## Adjustment of biaxial strain in the (001) plane to reach the required minimum direct gap of Si7Ge (P-43m)

The task is to determine the biaxial strain in the (001) plane that brings the minimum direct gap of Si7Ge (P-43m) to 0.274 eV within 0.009 eV. All runs use PBE in CP2K. The set of permitted settings is -2.25, -1.5, -0.75 and 0 %. Runs outside this set are not possible.

Run 1 at 0 %: 0.451 eV.

The first run used an end setting of the range and the result was too high. Only settings on one side remain. The next run uses −0.75 %, which gives 0.399 eV.

By a linear estimate, the target lies at about −2.55 %. Running at the nearest available setting, −2.25 %, gives 0.269 eV.

This satisfies the tolerance, so no further runs are needed. Total: three runs.